Here we search for the strain along [0001] under uniaxial stress at which the mean nearest-neighbour distance of Sc2InN3 (P-3m1) equals 2.2695 Å to within 0.0009 Å, using r2SCAN in the unnamed plane-wave code. We can only run the calculation at -2, -1, 0, +1 and +2 %.

To begin with, we calculate at 0 % and get 2.2602 Å. So far the result is too low. We know that stretching a crystal usually moves its atoms apart, and that points the search toward +2 %. The run with +2 % gave 2.2698 Å. That falls within the tolerance, which finishes the search after two runs.